The task is to set the shear strain between [0001] and [1-100] so that the band gap of AlGa5P6 (P3m1) is 1.35 eV, give or take 0.03 eV. We use PBEsol calculations in SIESTA 5.4.2. The runs are limited to 0, +2.25, +4.5 and +6.75 %.

We start at 0 %. The result is 1.48 eV. The search started at one end of the range, and the result was too high. That leaves only the settings on one side. I chose +4.5 % for the next run. The result was 1.14 eV. A straight line through the last two runs reaches the target at about +1.7 %. The nearest setting we can use is +2.25 %. It gives 1.33 eV. This result is within the tolerance. The search took three runs in total.